For Al2GaN3 (P4/nmm), the pressure required to bring the minimum direct gap to 4.204 eV, within 0.030 eV, was established by a series of HSE06 calculations with VASP 6.6.1. The atomic positions and cell parameters had been optimized with r2SCAN before these calculations were performed. Only the settings 0, 5, 10 and 20 GPa could be sampled in the calculations.

The search was started at 0 GPa, where 3.872 eV was found.

The first run was performed at an end of the range of settings and fell short of the target. The remaining candidates therefore lay on one side only, and the calculation was repeated with 10 GPa, giving 4.200 eV. This is within the tolerance, and the search was therefore ended.